The mean nearest-neighbour distance of AlGa4P5 (R3m) is to be brought to 2.349 Å, within 0.002 Å, by a suitable choice of biaxial strain in the (0001) plane. The calculations use PET-OMat-S in UPET 0.3.1. For this question the available settings are -2.25, -1.5, -0.75 and 0 %. No other values can be computed.

The search starts at 0 %, with a result of 2.383 Å. It is known that stretching a crystal usually moves its atoms apart. As the value obtained so far is too high, the search moves to −0.75 %, and the result there is 2.372 Å. A straight line through the last two runs reaches the target at about −2.32 %. The nearest available setting is −2.25 %, which gives 2.350 Å. The result lies within the tolerance, and the search stops here.